Which pressure gives W2MoS9 (Cmmm) a lattice parameter b of 15.58 Å, within 0.01 Å? Each run is a PBEsol calculation in CP2K. Only the settings 0, 0.5, 1 and 2 GPa are open for runs.

Starting at 0 GPa, the result is 15.66 Å. Current value: too high. It is known that pressure usually shortens the lattice parameters. This points to 1 GPa as the next setting, and it gives 15.59 Å. That lies close enough to the target of 15.58 Å, and the search stops here after two runs.